This memo describes a search among 12 crystals of four elements for one with an effective hole mass of 1.514 mₑ, within 0.100 mₑ. Candidates are calculated one by one with RPBE in SIESTA. Prior to these calculations, all structures were relaxed with PBE. Values of the minimum direct gap from earlier calculations are available for all candidates and are tabulated below.

```
candidate    structure  minimum direct gap (eV)
Ga2In3As2P3       Imm2                     0.39
Ca2TaSbO6         I4/m                     1.70
Mg2ZnHgTe4         R3m                     0.90
Y2Al3BN6          P3m1                     1.78
HfTi2Sn3O9        P4mm                     2.00
La2ScTaO7         Cmmm                     2.83
Al2Ga2InSb5         Cm                     0.35
ScNbSi2O8        I-4m2                     2.96
Sr3Hf2SnO9      P4/mmm                     3.05
Li4TiS3O        Cmc2_1                     1.94
Al2Ga4As3P3       P3m1                     0.98
ZrHfGe2O8           Pm                     3.94
```

For crystals of four elements, earlier results indicate that the effective hole mass is mostly larger where the minimum direct gap is larger. This trend is used to select the next candidate.

The first candidate is ScNbSi2O8, whose effective hole mass comes out as 2.468 mₑ.

With the result too high, a candidate with a smaller minimum direct gap is selected, namely Y2Al3BN6 at 1.78 eV. It yields 0.942 mₑ.

A linear estimate from the last two results places the target near a minimum direct gap of 2.22 eV. The closest remaining candidate is HfTi2Sn3O9, at 2.00 eV. Its result is 0.562 mₑ.

The calculation for HfTi2Sn3O9 runs against the rule of thumb, moving the result away from the target. Other influences besides the minimum direct gap must be present. The search continues. Since the result falls short of the target, the next candidate should have a larger minimum direct gap. This is La2ScTaO7 (2.83 eV), which gives 1.492 mₑ.

After four runs, La2ScTaO7 is found to meet the target, with 1.492 mₑ.